**A step-by-step screen of crystals that contain oxygen for a wanted elastic constant C12**

This search asks which of 12 crystals that contain oxygen reaches an elastic constant C12 of 148.44 GPa, with a tolerance of 4.00 GPa. The calculations use PBEsol in the unnamed code and treat the candidates one by one. We can draw on earlier calculations here, since they give the volume per atom of every candidate. The table that follows summarizes them.

<table>
<tr><th>candidate</th><th>volume per atom (Å³)</th></tr>
<tr><td>La4Y2O9 (R3)</td><td>15.1</td></tr>
<tr><td>HfTiO4 (P6_3)</td><td>26.9</td></tr>
<tr><td>Lu2CdSiO6 (R-3)</td><td>11.5</td></tr>
<tr><td>NbO2 (I4_1/a)</td><td>11.6</td></tr>
<tr><td>MgIn2O4 (spinel)</td><td>12.8</td></tr>
<tr><td>Ba3Ti2SnO9 (P-3m1)</td><td>13.0</td></tr>
<tr><td>Cu2GeSnO6 (R3)</td><td>10.3</td></tr>
<tr><td>Cr2CdO4 (spinel)</td><td>11.3</td></tr>
<tr><td>Sc2O3 (R-3c)</td><td>11.5</td></tr>
<tr><td>TaCuO3 (R-3c)</td><td>10.9</td></tr>
<tr><td>LiScO2 (P4_12_12)</td><td>12.7</td></tr>
<tr><td>La3MgO (Pm-3m)</td><td>25.7</td></tr>
</table>

Earlier results for crystals that contain oxygen show that those with a larger volume per atom mostly have a lower elastic constant C12, and we can use this to guide our choice.

To get started, we calculate TaCuO3 and obtain 204.02 GPa.

The result is too high. Following our rule, we turn to La4Y2O9, which has a larger volume per atom of 15.1 Å³, and obtain 138.36 GPa.

A linear estimate from the last two results gives a volume per atom of about 14.5 Å³. The closest remaining candidate is Ba3Ti2SnO9, at 13.0 Å³. The result is 99.59 GPa.

The rule of thumb did not work for Ba3Ti2SnO9, whose result lies further from the target. The volume per atom is evidently not the whole story, and we keep searching. To bring the value up toward the target, we pick a crystal with a smaller volume per atom, namely Lu2CdSiO6 with 11.5 Å³. It yields 151.14 GPa.

This crystal therefore meets the target of 148.44 GPa within the tolerance, and the search stops after four runs.